## How we picked a crystal by its lattice thermal conductivity at 300 K from crystals that contain gallium

We had 11 crystals that contain gallium and wanted one with a lattice thermal conductivity at 300 K of 26 W/(m K), give or take 3 W/(m K). Each candidate took its own PET-MAD-S 1.6 calculation in UPET 0.3.1, one after the other.

The table below gave the Debye temperature for every candidate, taken from earlier calculations.

| candidate | structure | elastic Debye temperature (K) |
|---|---|---|
| YAl2GaN4 | P-42m | 572.61 |
| GaInSbAs | P3m1 | 245.68 |
| GaB3P4 | P-43m | 782.72 |
| ScGa5N6 | P3m1 | 560.81 |
| GaCuSe2 | I-42d | 267.32 |
| GaAgSe2 | I-42d | 201.22 |
| GaIn2P3 | Imm2 | 326.43 |
| GaIn5P6 | P3m1 | 302.91 |
| Al2GaSbP2 | P3m1 | 375.33 |
| GaIn2As2P | I-4m2 | 275.57 |
| GaInN2 | P3m1 | 468.98 |

We relied on a trend from earlier results for crystals that contain gallium: a higher Debye temperature mostly came with a higher lattice thermal conductivity at 300 K. The first candidate was GaInN2, and its lattice thermal conductivity at 300 K came out as 80 W/(m K). Since the result was above the target, we moved to a lower Debye temperature and took GaAgSe2 (201.22 K), which gave 1 W/(m K). From the last two results, a straight line gave about 285.95 K as the Debye temperature to aim for. Among the remaining crystals GaIn2As2P was closest, at 275.57 K, and it gave 22 W/(m K). Going by a straight line through the two latest results, we wanted a Debye temperature near 289.73 K. That pointed to GaIn5P6, with 302.91 K, which gave 38 W/(m K). We stopped the search without a match. Going by the rule that guided it and what we had already computed, the Debye temperature had to land between 275.57 K and 302.91 K to reach 26 W/(m K). No candidate we hadn't tried yet sat in that window. Of everything we ran, GaIn2As2P came closest, with 22 W/(m K).